### Crystals that contain calcium: search by volume per atom

Target: volume per atom = 11.050 Å³ ± 0.600 Å³. Candidates: 11 crystals that contain calcium. Method: r2SCAN in VASP, one candidate per run.

Known mean atomic mass of the candidates:

| candidate | mean atomic mass (u) |
|---|---|
| CaCd3O4 (Pm-3m) | 55 |
| CaHfAl2O6 (I-42m) | 37 |
| Ca2ScNbO6 (P4/mmm) | 31 |
| CaGe6N8 (Imm2) | 39 |
| SrCaZrHfO6 (F-43m) | 49 |
| CaCl2 (fluorite) | 37 |
| CaMg2CdTe4 (Cm) | 89 |
| CaV2O6 (Fm-3m) | 26 |
| Ca2Ti2O5 (P4/mmm) | 28 |
| CaCuP (P6_3/mmc) | 45 |
| Ca4Nb2O9 (P-3m1) | 33 |

The choice is guided by earlier results for crystals that contain calcium, in which a higher mean atomic mass was mostly accompanied by a larger volume per atom.

1. Ca2ScNbO6 is calculated first. Its volume per atom is 12.918 Å³.
2. Too high. Next: CaV2O6, with a lower mean atomic mass (26 u). Result: 11.296 Å³.

With this result the crystal matches the target of 11.050 Å³ within the tolerance, and the search stops.